# Which of the crystals of space group I4/mmm had the Debye temperature we wanted

We had 11 crystals of space group I4/mmm and wanted one with a Debye temperature of 477 K, give or take 9 K. Each candidate took its own PET-OMat-S calculation in UPET, one after the other.

The table below gave the volume per atom for every candidate, taken from earlier calculations.

| candidate | volume per atom (Å³) |
|---|---|
| ZrH2 | 9.2 |
| K2CdCl4 | 31.4 |
| Al2CoNi5 | 11.3 |
| BaCu2S2 | 19.4 |
| MnFeNi2Pt4 | 13.8 |
| Th2BiN2 | 23.7 |
| Cu2Pb | 17.8 |
| V3Cu2 | 12.9 |
| MnNi2Cu2 | 11.6 |
| VCu8 | 12.2 |
| TaRe2 | 16.0 |

Earlier results for crystals of space group I4/mmm showed that those with a larger volume per atom mostly had a lower Debye temperature. We used that to guide the choice. We started with V3Cu2, which gave 403 K. It was too low, so we went for a crystal with a smaller volume per atom. That was Al2CoNi5, at 11.3 Å³, and it came out at 478 K. This was the crystal we wanted, so we stopped there.